At which pressure does the density of PbSb2As2O9 (I4/mmm) reach 5.71 g/cm³, within 0.06 g/cm³? Calculations with PBE in CP2K answer this. Calculations are available only at 0, 2.5, 5 and 10 GPa.

At 0 GPa, the first run gives 5.52 g/cm³. 5 GPa comes next and gives 5.84 g/cm³. It was chosen because the value so far is too low and pressure raises the density. A linear estimate from the last two runs puts the target near 3.0 GPa. The closest available setting is 2.5 GPa, which gives 5.68 g/cm³. That lies close enough to the target of 5.71 g/cm³, and the search stops here.